Task: among 9 crystals that contain tungsten, find one with a Debye temperature of 238.1 K, within 8.0 K. Method: PBEsol. Program: SIESTA 5.4.2. One candidate per run.

Earlier calculations give the volume per atom of each candidate. The table lists them.

| candidate | structure | volume per atom (Å³) |
|---|---|---|
| WO | Pm-3m | 11.5 |
| WP | WC type | 14.4 |
| TaW | CsCl type | 16.6 |
| WSi2 | I4/mmm | 13.4 |
| WSe3 | P-1 | 22.3 |
| AlW | Cmmm | 15.1 |
| CaWO3 | cubic perovskite | 12.2 |
| WO3 | Cmcm | 14.0 |
| WMoO6 | Amm2 | 14.0 |

The choice uses a trend seen before in crystals that contain tungsten. Crystals of this kind with a larger volume per atom mostly have a lower Debye temperature.

The first candidate, CaWO3, gives 402.7 K. This is too high. The next choice is TaW, whose volume per atom is larger, at 16.6 Å³. It gives 274.6 K. The result is too high. Next is a crystal with a larger volume per atom: WSe3, with 22.3 Å³. It gives 237.2 K. This crystal meets the target. The search is complete.